The pressure at which SiO2 (P4_12_12) reaches a target volume per atom

To find the pressure for which the volume per atom of SiO2 (P4_12_12) is 16.29 Å³ (within 0.30 Å³), I ran a series of PBE calculations in the unnamed code. Only -2, -1, 0, 0.3, 0.7, 1.5, 3, 5, 7.5 and 10 GPa can be used as settings.

A first run at 0 GPa results in 15.28 Å³. The value so far is too low. Since pressure lowers the volume per atom, I moved to -1 GPa, which gave 16.35 Å³. This is within the tolerance of the target, so I stopped the search here.